At which strain along [11-20] under uniaxial stress does the volume per atom of CoNiSi4 (R-3m) attain 13.17 Å³, within a tolerance of 0.01 Å³? This question is addressed by MACE-MPA-0 calculations in MACE. The available runs are restricted to settings of -0.75, 0, +0.75 and +1.5 %.

A first calculation is made at 0 %, giving 13.14 Å³. The value obtained so far is too low. Since stretching a crystal usually gives it more volume, the next run used +1.5 %, which gave 13.21 Å³. A linear estimate from the last two runs gives about +0.64 %. The nearest setting that can be used is +0.75 %, yielding 13.17 Å³. The result agrees with the target of 13.17 Å³ within the tolerance, which concludes the search.